This brief searches 8 crystals that contain chromium for a degree of spin polarisation near the Fermi level of 46 % within 2 %. Candidates are calculated one by one with SCAN in VASP. The candidates are listed below with their mean atomic mass, which is already known.

```
candidate	mean atomic mass (u)
Cr4CN3 (Pm-3m)	33
BaCrO3 (cubic perovskite)	47
TiVCrN3 (P3m1)	32
LaCrGe3 (P6_3/mmc)	82
HfTiCrN3 (I4mm)	53
ZrHfCrN3 (I4mm)	61
CrN (rock salt)	33
Cr3GaP (Pm-3m)	51
```

Earlier results suggest that, within crystals that contain chromium, the degree of spin polarisation near the Fermi level is mostly lower where the mean atomic mass is higher. This informs the next choice.

Candidate one is HfTiCrN3: 24 %. That is too low. The next candidate has a lower mean atomic mass: BaCrO3 (47 u), which gives 100 %. A linear estimate from the last two results places the target near a mean atomic mass of 51 u. The closest remaining candidate is Cr3GaP, at 51 u, which gives 45 %. The search ends with this crystal, which meets the target after three runs.